Calculations with SevenNet-l3i5 in SevenNet 0.13.0 are used to identify which of 12 crystals of space group Immm has a Young's modulus of 233.1 GPa, to within 9.0 GPa. They are done one candidate at a time. Values of the mean nearest-neighbour distance from earlier calculations are available for all candidates and are listed below.

<table>
<tr><th>candidate</th><th>mean nearest-neighbour distance (Å)</th></tr>
<tr><td>ZrHf2Si4SnO16</td><td>1.860</td></tr>
<tr><td>AlMo3</td><td>2.711</td></tr>
<tr><td>Ti3NbO8</td><td>1.985</td></tr>
<tr><td>Sc4InN5</td><td>2.257</td></tr>
<tr><td>ZrCo2Si6</td><td>2.388</td></tr>
<tr><td>Hf2SiGeO8</td><td>1.881</td></tr>
<tr><td>Hf3TiO8</td><td>2.029</td></tr>
<tr><td>RuSi3O8</td><td>1.810</td></tr>
<tr><td>Co2Ni3Si10</td><td>2.320</td></tr>
<tr><td>Ti2NbWO8</td><td>1.998</td></tr>
<tr><td>Hf3WO8</td><td>2.087</td></tr>
<tr><td>NiPd2Si6</td><td>2.378</td></tr>
</table>

The choice is guided by earlier results for crystals of space group Immm, which show that those with a larger mean nearest-neighbour distance mostly have a lower Young's modulus. The search opens with Ti2NbWO8. Its Young's modulus is 191.7 GPa. Since the value lies below the target, Hf2SiGeO8 follows, with its smaller mean nearest-neighbour distance of 1.881 Å. It yields 296.1 GPa. The last two results indicate, by a linear estimate, a mean nearest-neighbour distance of roughly 1.952 Å. Among those left, Ti3NbO8 with 1.985 Å is nearest, and its result is 235.4 GPa. The result for Ti3NbO8, 235.4 GPa, is close enough to the target, and the search is complete.